**Choice of the biaxial strain in the (0001) plane for a prescribed minimum direct gap of LiAlO2 (R-3m)**

Objective: the biaxial strain in the (0001) plane at which LiAlO2 (R-3m) has a minimum direct gap of 5.9 eV, to within 0.1 eV. Method: PBEsol as implemented in Quantum ESPRESSO. Calculations are available only at the following settings: -2.4, -1.2, 0, +1.2 and +2.4 %.

The search starts at 0 %, giving 6.5 eV. Too high. To determine the trend, a second run is made at +2.4 %, yielding 5.8 eV. With 5.8 eV at +2.4 %, the search ends after two runs. Interpolating between the calculated points, 5.9 eV is reached at about +2.06 %.